Target: an effective electron mass of 1.662 mₑ, with a tolerance of 0.050 mₑ, from a pool of 8 crystals that contain niobium. We calculate candidates one by one with r2SCAN in VASP 6.6.1.

For each candidate, the band gap is already known from earlier calculations, as listed here.

| candidate | structure | band gap (eV) |
|---|---|---|
| Rb2TaNbO6 | Pmm2 | 2.70 |
| NbVAg2O6 | Fm-3m | 0.61 |
| NbFeSb | half-Heusler | 0.75 |
| LiNbO2 | P6_3/mmc | 1.84 |
| LaNbS4 | C2/c | 0.79 |
| NbInC2 | P6_3mc | 0.61 |
| NbGaPt | half-Heusler | 0.72 |
| NbSi2BiO8 | I-4m2 | 1.21 |

The choice follows a trend seen for crystals that contain niobium. Earlier results show that a larger band gap mostly comes with a larger effective electron mass.

The first calculation, for NbInC2, gives an effective electron mass of 0.434 mₑ.

Too low. We move to a larger band gap and take LiNbO2, with 1.84 eV, which gives 1.661 mₑ.

That is close enough to 1.662 mₑ. This crystal is the answer, and the search took two runs.